Which share of Mg replaced by Hf gives the target lattice parameter a for MgB2 (P6/mmm)

I wanted to find the share of Mg replaced by Hf at which MgB2 (P6/mmm) had a lattice parameter a of 3.0618 Å, to within 0.0030 Å, and ran PBEsol calculations in GPAW to find it. The calculations could only be run at 0, 33.3, 66.7 and 100 %.

My first run was at 33.3 %. It gave 3.0957 Å. This was too high. With only one result I could not tell which way to move, so the second run was at 0 %, giving 3.0613 Å. With that run inside the tolerance, the search was complete after two runs. Between the runs, an interpolation put the exact value of 3.0618 Å at around 0.5 %.